We want to know the pressure at which InCuSn (P4mm) has a lattice parameter a of 3.198 Å, to within 0.003 Å. The runs below were done with PET-OMAD-S in UPET 0.3.1. Results can be looked up for the settings 0, 1, 2 and 4 GPa, but not for any intermediate setting.

We start at 4 GPa, which gives 3.137 Å. The value so far is too low. Since pressure usually shortens the lattice parameters, the next run moves to 2 GPa, which gives 3.166 Å. A straight line through the last two runs reaches the target at about −0.2 GPa. The nearest setting available is 0 GPa, which gives 3.199 Å. The result lies within the tolerance, and no further runs are needed.